Finding the strain along [001] under uniaxial stress at which AlNiCuRu (P4mm) reaches a target uniaxial stress

The uniaxial stress of AlNiCuRu (P4mm) depends on the strain along [001] under uniaxial stress. Using PBEsol in VASP, we search for the setting that brings it to 1.1 GPa, within 0.2 GPa. Runs are available at -2, -1, +1 and +2 % and at no other settings.

At +2 %, the calculation yields 2.1 GPa.

The value obtained so far is too high. Since more stretching needs more tensile stress, the next run uses -1 %, which gives -1.2 GPa.

A straight line through the last two runs reaches the target at about +1.1 %. The nearest available setting is +1 %, which gives 1.1 GPa.

This agrees with the target of 1.1 GPa within the tolerance, which concludes the search after three runs.

The following table records each of the preceding runs, arranged in the order in which they were made.

| strain (%) | uniaxial stress (GPa) |
|---|---|
| 2 | 2.1 |
| -1 | -1.2 |
| 1 | 1.1 |